# Lattice parameter c of Co2Si (P6_3/mmc) as a function of pressure

Target: a lattice parameter c of 4.76 Å for Co2Si (P6_3/mmc), within 0.01 Å. Variable: pressure. Method: GFN1-xTB in tblite. Runs can be made only at 0, 4, 8 and 16 GPa. Settings in between cannot be run.

The first run is at 0 GPa. It gives 4.83 Å.

Because pressure usually shortens the lattice parameters and the current value is too high, the next setting to try is 4 GPa. This yields 4.80 Å.

By a linear estimate the target lies near 9.3 GPa. The nearest setting available is 8 GPa. Result: 4.77 Å.

The tolerance is met. The search stops here.